Share of Ru replaced by Ag and the lattice parameter a of IrRu5 (P-6m2)

At which share of Ru replaced by Ag does the lattice parameter a of IrRu5 (P-6m2) reach 2.7023 Å, within 0.0005 Å? This is answered by calculations with PBEsol in VASP 6.6.1. Runs can be carried out at 0, 2.22, 5 and 20 %, and at no other setting.

We begin at 20 %, which yields 2.7070 Å.

An extreme setting was used first, and the value it produced is above the target. Because no setting lies further out, the search proceeds inward to 5 %, which gives 2.7020 Å. Since this value is within the tolerance, no further run is needed. In total, the search took two runs.